The aim was to find the pressure for which the lattice parameter a of TaNbO4 (Cmmm) equals 6.874 Å to within 0.007 Å. To this end, PBEsol calculations were run with CP2K. Calculations can be performed only at the following settings: 0, 5, 10 and 20 GPa.

At 20 GPa, a value of 6.810 Å was obtained in the first run. So far the result is too low. It is known that pressure usually shortens the lattice parameters. Accordingly, 5 GPa is chosen as the next setting, and 6.910 Å is obtained. A linear estimate from the two most recent runs gives about 10.4 GPa. Since 10 GPa is the nearest available setting, it was used. The result was 6.874 Å. The tolerance is met, and the search is concluded with three runs in total.